## Which of the crystals of space group P4/mmm has the wanted c-axis product of resistivity and mean free path

Which of the 8 crystals of space group P4/mmm has a c-axis product of resistivity and mean free path of 10.101 ×10⁻¹⁶ Ω m², within 0.200 ×10⁻¹⁶ Ω m²? We calculate the c-axis product of resistivity and mean free path of one candidate after another with LDA in SIESTA 5.4.2. Each candidate has already had its volume per atom calculated, and these earlier results are summarised below.

| candidate | volume per atom (Å³) |
|---|---|
| PdPt | 14.42 |
| AuPd | 15.27 |
| AgPb | 21.97 |
| AgAu | 16.30 |
| AuRh | 14.89 |
| ZnPd | 13.17 |
| IrW | 14.50 |
| RhW | 14.24 |

Within crystals of space group P4/mmm, those with a larger volume per atom have in earlier results mostly shown a larger c-axis product of resistivity and mean free path, so the volume per atom serves as a guide when choosing among the candidates. The search starts with PdPt, for which the result is 4.264 ×10⁻¹⁶ Ω m². Since the result is below the target, we turn to a crystal with a larger volume per atom, namely AgPb (21.97 Å³). It gives 10.220 ×10⁻¹⁶ Ω m². This is the crystal we were looking for, so the search ends here after two runs.